Which share of Zr replaced by Hf brings the lattice parameter a of Zr2NiPtGe2 (P-4m2) to 4.2593 Å, give or take 0.0020 Å? The answer comes from PET-OMat-S calculations in UPET. At present, the runs are limited to 0, 33.3, 66.7, 83.3 and 100 %.

At 66.7 %, the starting run gives 4.2474 Å. This is too low, and one run does not show which way to go, so a second run follows at 100 %. It gives 4.2395 Å.

That step moved away from the target. Going to the other side, the run at 0 % gives 4.2637 Å. A straight line through the last two runs reaches the target at about 18 %. The nearest available setting is 33.3 %, which gives 4.2560 Å. Between 0 % and 33.3 %, two neighbouring settings, the results bracket 4.2593 Å, but neither is within the tolerance. 33.3 % is the nearer of the pair and gives 4.2560 Å. Drawing a straight line between the two results suggests that the target would be reached at about 19 %.